**Finding the biaxial strain in the (11-20) plane that gives BaTiO3 (R3m) a chosen minimum direct gap**

The minimum direct gap of BaTiO3 (R3m) is to be brought to 4.190 eV, within 0.030 eV, by a suitable choice of biaxial strain in the (11-20) plane. The calculations use HSE06 in VASP 6.6.1. The crystal structures had been relaxed with r2SCAN before these calculations. The choice is limited to -1.6, -0.8, 0, +0.8 and +1.6 %, since these are the only settings at which runs can be made.

The search starts at 0 %, with a result of 4.347 eV.
This is too high. With only one run, the direction is not yet known, so a second run is made at +0.8 %. It gives 4.447 eV.
Drawing a straight line through the two latest points puts the target at roughly -1.26 %. At -1.6 %, the nearest available setting, the result is 4.018 eV.
A straight line through the last two runs reaches the target at about -0.64 %. The nearest available setting is -0.8 %, which gives 4.189 eV.
This result, 4.189 eV at -0.8 %, lies within the tolerance, and the search ends after four runs.